### Which of the crystals of three elements meets a target effective hole mass

This search uses PBE+D3 in SIESTA 5.4.2 to calculate the effective hole mass of 14 crystals of three elements, one at a time, until one comes to 1.3 mₑ within 0.1 mₑ. The structures used here had been relaxed beforehand with a different method, PBE+D3(BJ).

For every candidate, earlier calculations provide the band gap, listed below.

```
candidate       band gap (eV)
SnSeS (P3m1)            0.738
Al8Se5S3 (Pm)           1.171
Ge2AsP (Cm)             0.346
Ga5In3Se8 (Cm)          0.586
AlB5N6 (P-62m)          3.743
Ga3InS4 (P3m1)          1.254
MgSn3O4 (Cm)            1.128
GaIn3Se4 (Cm)           0.358
GaIn3S4 (Cm)            0.899
Ga6SeS5 (Cm)            1.373
AlInS3 (Cm)             1.107
PbGeO3 (Cmcm)           1.584
Sb2Te2S (R3m)           0.430
GaIn5Se6 (Cm)           0.354
```

The choice is guided by a trend seen earlier for crystals of three elements: those with a larger band gap tend to have a larger effective hole mass.

Candidate one is SnSeS, and it gives 0.6 mₑ. Too low, so the next pick has a larger band gap. That is PbGeO3, at 1.584 eV, and it comes out at 1.2 mₑ. That matches 1.3 mₑ closely enough, so this crystal is the one.